At which biaxial strain in the (001) plane does the minimum direct gap of Ba2HfTiO6 (Pmm2) reach 2.59 eV, within 0.01 eV? We answer this with LDA calculations in VASP 6.6.1. Calculations are available only at -1.2, 0, +1.2 and +2.4 %.

Starting at 0 % gives 2.49 eV. A second point is needed, as the value is too low and its trend unknown. At +2.4 %, it is 2.29 eV.

A straight line through the last two runs reaches the target at about -1.2 %. The nearest available setting, -1.2 %, gives 2.59 eV. This is within tolerance of the target, and no further runs are needed.